The question addressed here is what pressure gives TaVS5 (Pm) a density of 4.967 g/cm³, within 0.030 g/cm³. It is answered by a sequence of LDA calculations in SIESTA. Calculations are available only at the following settings: 0, 1.5, 3 and 6 GPa.

The first run, at 0 GPa, gives 4.804 g/cm³. So far the result is too low. It is known that pressure raises the density. The search therefore moves to 3 GPa, which yields 5.138 g/cm³.

Linear estimation from the two latest results suggests a setting of about 1.5 GPa. The nearest one available, 1.5 GPa, returns 4.949 g/cm³. With this result inside the tolerance, the search is complete after three runs.